Finding the biaxial strain in the (001) plane that gives WMo3O12 (Pm) a chosen effective hole mass

At what biaxial strain in the (001) plane does the effective hole mass of WMo3O12 (Pm) come to 1.742 mₑ, within 0.030 mₑ? To answer this, we carried out PBE calculations with CP2K. All structures were taken from an earlier relaxation with rev-vdW-DF2. The setting can take only the values 0, +1.5, +3 and +4.5 %, and no other values were available for the calculations.

At +3 %, the first calculation yields 1.981 mₑ. This is too high, and a single run does not show in which direction to move, so a second run was made at +1.5 %. It gives 1.823 mₑ.

The value approached the target without reaching it, so the next run is further along, at 0 %. This yields 1.752 mₑ. This is within the tolerance, so the search is complete.

The following table gives the complete list of runs, kept in the order in which they were done.

```
strain (%),hole mass (mₑ)
3,1.981
1.5,1.823
0,1.752
```